We search 10 films that contain silver for an electron affinity of 4.496 eV, within 0.040 eV, calculating one candidate after another with PBEsol as implemented in VASP.

From earlier calculations, we have the following values of mean nearest-neighbour distance for the candidates.

| candidate | crystal structure | film | mean nearest-neighbour distance (Å) |
|---|---|---|---|
| BaAg2SnS4(010) | I222 | 7.1 Å | 2.4794 |
| AgInTe2(110) | I-42d | 6.8 Å | 2.7290 |
| Cu2AgCl3(100) | I-4m2 | 5.7 Å | 2.2898 |
| Ba2AgSb(110) | Heusler | 8.7 Å | 3.4833 |
| YAgTe2(100) | P-42_1m | 3.5 Å | 2.7216 |
| RbHfAgTe3(010) | P2_1/m | 4.2 Å | 2.8584 |
| GaAgTeSe(11-20) | P3m1 | 9.6 Å | 2.5199 |
| AlAgO2(010) | Pna2_1 | 6.9 Å | 1.8549 |
| CuAgS(010) | Cmcm | 6.7 Å | 2.2373 |
| Y2CoAgSb2(11-20) | R3m | 4.6 Å | 2.5886 |

Earlier work on films that contain silver suggests a helpful rule for them: where the mean nearest-neighbour distance is larger, the electron affinity is mostly smaller. This guides the choice. The search opens with BaAg2SnS4(010), and its electron affinity is 4.023 eV. That is too low, so we turn to a crystal with a smaller mean nearest-neighbour distance: CuAgS(010), whose mean nearest-neighbour distance is 2.2373 Å. It gives 4.478 eV. This crystal fits the target of 4.496 eV, which ends the search.